## Working out the biaxial strain in the (001) plane needed for a given volume per atom in In2SiGeO7 (Cm)

The question was at which biaxial strain in the (001) plane the volume per atom of In2SiGeO7 (Cm) would reach 12.29 Å³, within 0.03 Å³, and we answered it with r2SCAN calculations in GPAW. Only the settings -1.5, 0, +1.5 and +3 % are admissible for the calculations.

Our first try was at 0 %, which came out at 12.50 Å³.

At this point the value was too high. We knew that stretching a crystal usually gives it more volume, so we moved to -1.5 %, which gave 12.31 Å³. That was within the tolerance, so we stopped there.